Matching a wanted formation energy among crystals that contain cadmium

The search covers 9 crystals that contain cadmium. The goal is a formation energy of −0.52 eV/atom, within 0.04 eV/atom. One by one, candidates get an LDA calculation in GPAW. For each candidate, the table shows its known mean atomic mass.

```
candidate,structure,mean atomic mass (u)
Mg6ZnCdS8,Cmmm,36.26
Zn2CdSe3,I-4m2,80.01
Zn3CdSeS3,P3m1,60.46
MnCdSb2S2,Pm,79.16
Cd2SnTeSe2,I4/mmm,104.85
AlCdCuHgSe4,I-4,89.93
Cd3Te2Se,P3m1,111.90
CdCl2,Pnnm,61.10
MgCdSe2,I-42d,73.66
```

A rule of thumb guides the next pick. In earlier results for crystals that contain cadmium, those with a higher mean atomic mass mostly have a higher formation energy. For CdCl2, the first candidate, the formation energy is −1.24 eV/atom. That is too low. So the next crystal should have a higher mean atomic mass. We pick Cd2SnTeSe2, with 104.85 u. It gives −0.34 eV/atom. Draw a straight line through the last two points. It reaches the target at a mean atomic mass of roughly 96.10 u. AlCdCuHgSe4, at 89.93 u, is the closest match left. It gives −0.50 eV/atom. That is close enough to −0.52 eV/atom. The search among the crystals ends here.